Search log for PbTe (rock salt): which thickness of a film with (110) faces gives a surface energy of 0.17 J/m², with a tolerance of 0.01 J/m²? Each point is a PBE calculation in Quantum ESPRESSO. Of all possible settings, only 4.6, 9.3, 13.9 and 18.6 Å can be used in a run.

A first run is made at 9.3 Å and gives 0.23 J/m². The value lies above the target. Since one run cannot tell which direction helps, a second is made at 18.6 Å, with 0.27 J/m².

Since the value moved the wrong way, 4.6 Å, on the other side, is tried next and gives 0.17 J/m². This meets the tolerance. Search finished.